Target: a mean nearest-neighbour distance of 2.4020 Å for Ga5InAs3P3 (Cm), within 0.0010 Å. The biaxial strain in the (001) plane is varied in r2SCAN runs with GPAW. Settings are limited to -2.25, -1.5, -0.75 and 0 %.

The first run, at 0 %, gives 2.4154 Å. Because stretching a crystal usually moves its atoms apart, a value that is too high points to -1.5 % as the next setting. It gives 2.4014 Å. With this result inside the tolerance, the search is complete.